This entry searches 8 crystals of space group C2 for one whose effective electron mass is 0.59 mₑ to within 0.02 mₑ. Candidates are calculated one after another with GLLB-SC, using GPAW. The geometries are taken from an earlier relaxation carried out with PBE. For each candidate the minimum direct gap is already known from earlier calculations, and these values are collected in the following table.

| candidate | minimum direct gap (eV) |
|---|---|
| Si2GeO6 | 8.00 |
| Si3GeO8 | 8.07 |
| ZrSi2O6 | 9.08 |
| SiO2 | 10.17 |
| Al3As2PO12 | 7.35 |
| SiGe3O8 | 6.57 |
| MgHg3Sn2Se8 | 1.07 |
| ZnHg2Te3 | 1.40 |

Among crystals of space group C2, a larger minimum direct gap has generally gone together with a larger effective electron mass in earlier results, which helps to decide which candidate to try.

The first candidate is ZnHg2Te3, with a calculated effective electron mass of 0.25 mₑ. As the result is too low, the search moves to a larger minimum direct gap and takes SiGe3O8 (6.57 eV), which comes out at 0.59 mₑ. The value is close enough to the target of 0.59 mₑ, so the search ends with this crystal.